**Screening sheets that contain indium for a target interlayer binding energy**

Aim: a crystal among 9 sheets that contain indium with an interlayer binding energy of 0.3908 J/m², within 0.0050 J/m². Method: PBE+D3(BJ) in Quantum ESPRESSO, one candidate at a time.

The table below lists the layer spacing of each candidate, taken from earlier calculations.

```json
[
  {"candidate": "InSe", "form": "turned 180°, Se over a hollow", "layer spacing (Å)": 8.255},
  {"candidate": "GaInS2", "form": "turned 180°, S over S", "layer spacing (Å)": 8.564},
  {"candidate": "InTe", "form": "parallel, Te over Te", "layer spacing (Å)": 9.645},
  {"candidate": "GaInSeS", "form": "turned 180°, Se over a hollow", "layer spacing (Å)": 8.015},
  {"candidate": "GaInSe2", "form": "turned 180°, Se over Se", "layer spacing (Å)": 8.843},
  {"candidate": "GaInO2", "form": "parallel, O over O", "layer spacing (Å)": 7.405},
  {"candidate": "InPN2", "form": "parallel, N over N", "layer spacing (Å)": 7.124},
  {"candidate": "InS", "form": "parallel, S over In", "layer spacing (Å)": 8.051},
  {"candidate": "In2SeS", "form": "parallel, S over Se", "layer spacing (Å)": 8.940}
]
```

I guide the choice by a trend seen in earlier results for sheets that contain indium: those with a larger layer spacing mostly have a lower interlayer binding energy.

My first calculation is for In2SeS. It gives 0.1866 J/m². The last value is too low. I continue with InPN2, whose layer spacing of 7.124 Å is smaller, and get 0.3912 J/m². With this crystal the target is met, and I end the search after two runs.